Searching crystals that contain nitrogen for a set formation energy

The task was to find, among 10 crystals that contain nitrogen, one whose formation energy was -1.252 eV/atom within 0.050 eV/atom. Candidates were calculated one at a time with PET-OMat-S in UPET. Each candidate's mean nearest-neighbour distance, taken from earlier calculations, is given in the table.

```
candidate	structure	mean nearest-neighbour distance (Å)
Hf7CN6	R-3m	2.267
Sc5FeN6	P-3m1	2.196
Sc3SnN	Pm-3m	2.417
Sc2BN3	C2/m	1.772
TiNb2N3	P-3m1	2.174
Al2GaN3	P-3m1	2.062
InAlN2	R3m	1.966
TiTaVN3	Imm2	2.108
WN	zinc blende	2.017
AlIn2SbN2	P3m1	2.172
```

Among crystals that contain nitrogen, earlier results had shown that the formation energy was mostly lower where the mean nearest-neighbour distance was larger. We used this to pick candidates. The first candidate was Hf7CN6, with a formation energy of -1.710 eV/atom. The value fell short of the target, so we moved to a smaller mean nearest-neighbour distance and took TiTaVN3 (2.108 Å), which gave -1.270 eV/atom. This was the crystal being looked for, and the search ended there.